Target: a band gap of 0.9 eV, within 0.1 eV, from a pool of 9 crystals of space group Cm. Each run covers one candidate, using PBE in GPAW. Prior to these calculations, each structure was relaxed using PBEsol. For guidance, the known mean atomic mass of every candidate is listed here.

| candidate | mean atomic mass (u) |
|---|---|
| Al2AsP | 40 |
| CdHg3Te4 | 153 |
| MnHgS2 | 80 |
| Ta3Nb2C5 | 79 |
| Si4Ge3SnPbC3 | 58 |
| WMo2TeO12 | 43 |
| MgCd4O5 | 55 |
| Al4In4SbAs3P4 | 65 |
| Al7AsP6 | 32 |

Guiding the search is a trend seen earlier in crystals of space group Cm, whose members with a higher mean atomic mass mostly show a smaller band gap.

For Al4In4SbAs3P4, the first candidate, the result is 0.6 eV.

With the result too low, we turn to WMo2TeO12, which has a lower mean atomic mass (43 u). Result: 0.8 eV.

The search is therefore over: this crystal meets 0.9 eV.